Which of 10 crystals that contain magnesium has a minimum direct gap of 2.5 eV, within 0.1 eV? We answer this by calculating candidates one by one with PBE in Quantum ESPRESSO 7.5.

For each candidate the formation energy is already known from earlier calculations. These values are collected below.

| candidate | formation energy (eV/atom) |
|---|---|
| Mg2SiSn2O8 (C2/m) | -2.044 |
| SrMg2N2 (P-3m1) | -0.701 |
| Mg2Cd3Te4Se (Cm) | -0.673 |
| Mg3Zn3TeSe3S2 (P31m) | -0.962 |
| MgO (Pm-3n) | -2.562 |
| Mg4ZnS5 (C2/m) | -1.248 |
| Mg4ZnO5 (C2/m) | -2.411 |
| MgSn4O5 (R3m) | -1.230 |
| Mg2BeCd2Te5 (R3m) | -0.545 |
| MgZn2Br6 (P-3m1) | -0.918 |

Earlier results for crystals that contain magnesium show that those with a higher formation energy mostly have a smaller minimum direct gap. This guides the choice of the next candidate.

For SrMg2N2, the first candidate, the result is 1.7 eV. Being below the target, this points to a lower formation energy, so we try Mg4ZnS5 at -1.248 eV/atom. It yields 2.1 eV. The value lies below the target, so the next candidate should have a lower formation energy. We choose Mg2SiSn2O8 (-2.044 eV/atom) and obtain 2.5 eV. This is the crystal that was sought, so the search ends here.